Tuning the density of SnO2 (rutile) by biaxial strain in the (001) plane

I wanted to know at which biaxial strain in the (001) plane the density of SnO2 (rutile) reaches 6.86 g/cm³, within 0.01 g/cm³. I answered this with calculations using PBE+D3(BJ) in VASP 6.6.1. Only the settings -1.6, -0.8, 0, +0.8 and +1.6 % are open to calculation here.

I started at 0 %, which gives 6.72 g/cm³.

So far the value is too low. Since stretching a crystal usually lowers its density, I moved to -0.8 %, which gives 6.79 g/cm³.

A straight line through the last two runs reaches the target at about -1.60 %. The nearest setting available is -1.6 %, which gives 6.86 g/cm³.

With this result the search is finished, after three runs in total.